### Matching a wanted formation energy within crystals that contain copper: a computational search

Among 12 crystals that contain copper, we look for a formation energy of -0.4172 eV/atom, allowing 0.0700 eV/atom. Candidates are calculated one after another with PBEsol in Quantum ESPRESSO 7.5. For each candidate, the mean nearest-neighbour distance is already known from earlier calculations:

```
candidate,structure,mean nearest-neighbour distance (Å)
InCu3O2,Cmme,1.8998
CoCuMo2,P4/mmm,2.5936
InCuO,C2/m,1.9798
Al8Cu3Ir,C2,2.4909
AlInCu2O4,P2/m,1.8814
CoCu,CsCl type,2.4150
CuAgAuSn,F-43m,2.8058
Cu4IBr3,P-43m,2.4492
Ti4AlCu3,I4/mmm,2.6970
Y4Mg2Ni2CuAg,Amm2,2.7547
ScAlCu2O4,P-3m1,1.8755
CuIr,WC type,2.6263
```

Since earlier results for crystals that contain copper mostly pair a larger mean nearest-neighbour distance with a higher formation energy, we choose candidates accordingly.

The first candidate is Al8Cu3Ir, with a formation energy of -0.3042 eV/atom.

The value is above the target. The next candidate should have a smaller mean nearest-neighbour distance. Cu4IBr3 has 2.4492 Å, and it gives -0.3052 eV/atom.

The result is above the target. Next is CoCu, with a smaller mean nearest-neighbour distance of 2.4150 Å, giving 0.2785 eV/atom.

The result for CoCu moved away from the target, against the rule of thumb, so the mean nearest-neighbour distance is not all that counts. We continue the search. To bring the value down, the search moves to a smaller mean nearest-neighbour distance and takes InCu3O2 (1.8998 Å), which gives -0.3949 eV/atom.

This is the crystal we were after, which completes the search.